# Tuning the volume per atom of ScTlSe2 (R-3m) by strain along [0001] under uniaxial stress

For ScTlSe2 (R-3m), the strain along [0001] under uniaxial stress is sought that gives a volume per atom of 25.80 Å³ to within 0.02 Å³. Each setting is evaluated with r2SCAN in VASP. Calculations are available only at -3.6, -2.4, -1.2 and 0 %, so the question can be answered only for these settings.

At 0 %, the initial calculation yields 26.21 Å³.
Given that stretching a crystal usually gives it more volume, and that the present value is too high, the setting -1.2 % follows. Its result is 26.07 Å³.
From a straight line through the latest two points, the target is expected at about -3.5 %. The next run therefore uses -3.6 %, the closest available setting, and yields 25.81 Å³.
That value is acceptable, and the search is complete.